At which share of O replaced by N does the maximum gap near the Fermi level of ZrHfO4 (P-4m2) reach 1.81 eV, within 0.10 eV? This is determined by calculations with LDA in VASP. No settings other than 0, 3.12, 6.25 and 12.5 % were considered in the calculations.

A first run is made at 0 %. It gives 4.15 eV. A value that was too high was obtained in the first run, which used one of the two extreme settings. The remaining candidates all lay on one side, and 6.25 % was taken next. The result was 3.05 eV. A linear estimate through the last two results gives about 13.3 %. The closest available setting, 12.5 %, is used next and yields 1.80 eV. The target 1.81 eV is thereby reached within the tolerance, and no further runs were made.